Bi (R-3m): lattice parameter a as a function of share of Bi replaced by Pb

A search was made for the share of Bi replaced by Pb that brought the lattice parameter a of Bi (R-3m) to 4.583 Å, within 0.003 Å, using calculations with PBE in VASP 6.6.1. Runs were possible only at the following settings: 0, 3.12, 6.25 and 12.5 %.

A first calculation was carried out at 12.5 % and gave 4.516 Å. Since the first run already lay at an end of the range and fell below the target, the remaining choices lay on a single side. The search moved to 6.25 %, where the result was 4.561 Å. Drawing a straight line through the two most recent results gave an estimate of about 3.2 %. At 3.12 %, the nearest setting available, the value was 4.570 Å.

Continuing in the same direction, the next calculation was carried out at 0 % and gave 4.585 Å. This value satisfied the tolerance set for the target, and the search finished after four runs in total. From interpolation between the results, the value of 4.583 Å itself would be obtained at roughly 0.42 %.